### Finding the biaxial strain in the (10-10) plane that gives Pd (hcp) a chosen volume per atom

The task is to find the biaxial strain in the (10-10) plane at which Pd (hcp) has a volume per atom of 14.657 Å³, within 0.020 Å³, using PBEsol in VASP 6.6.1. Calculations are available only at -2, -1, 0, +1 and +2 %.

At 0 %, the first run gives 14.603 Å³.

+2 % comes next and gives 14.859 Å³. It was chosen because the value so far is too low and stretching a crystal usually gives it more volume.

Since the results at 0 % and +2 % bracket the target, +1 % is tried next and gives 14.722 Å³.

The neighbouring settings 0 % and +1 % bracket the target of 14.657 Å³, but neither result lies within the tolerance. The closest is 0 %, with 14.603 Å³. A straight line between the two results reaches the target at about +0.5 %.